# Matching a required volume per atom among crystals that contain magnesium

Goal: a volume per atom of 21.88 Å³, within 0.80 Å³, among 11 crystals that contain magnesium. Candidates are run singly with LDA in CP2K.

Mean atomic mass is already known for each candidate:

| candidate | mean atomic mass (u) |
|---|---|
| Mg4ZnO5 (I4/mmm) | 24.26 |
| MgF2 (rutile) | 20.77 |
| MgZnAl4O8 (F-43m) | 23.26 |
| MgSe (wurtzite) | 51.64 |
| MgSnN2 (R3m) | 42.76 |
| Mg3Zn2O5 (R-3m) | 28.37 |
| MgPbSe2 (P-6m2) | 97.36 |
| Mg6CdTe4Se3 (R3m) | 71.83 |
| MgAlGaO4 (Imma) | 26.43 |
| MgCdCl4 (C2/m) | 46.42 |
| MgS (P6_3mc) | 28.18 |

The choice is guided by earlier results for crystals that contain magnesium: where the mean atomic mass is higher, the volume per atom is mostly larger as well.

The search starts with MgSnN2: volume per atom is 13.70 Å³. To raise the value, Mg6CdTe4Se3 (mean atomic mass 71.83 u, so higher) is tried: 29.98 Å³. Estimating linearly, the target corresponds to a mean atomic mass of about 57.37 u. MgSe, at 51.64 u, is run next and gives 25.92 Å³. The result is above target. Next is MgCdCl4, with a lower mean atomic mass of 46.42 u, giving 22.24 Å³. With this result inside the tolerance, this crystal is the answer. The search ends.